For SiC (zinc blende), which share of Si replaced by Ge gives an entropy at 298 K of 10.01 J/(K·mol of atoms), within 0.30 J/(K·mol of atoms)? I find out by running PET-OMAD-S calculations in UPET. Keep in mind that the calculations cover just 0, 25, 50, 75 and 100 %. Values in between were not computed.

I start at 50 % and get 11.61 J/(K·mol of atoms). Since the result is too high and one run shows no direction, I add a run at 100 %. It gives 14.64 J/(K·mol of atoms). According to a linear estimate from the last two runs, about 24 % should hit the target. The nearest available choice is 25 %. It yields 10.12 J/(K·mol of atoms). The result lies within the tolerance, so I am done after three runs.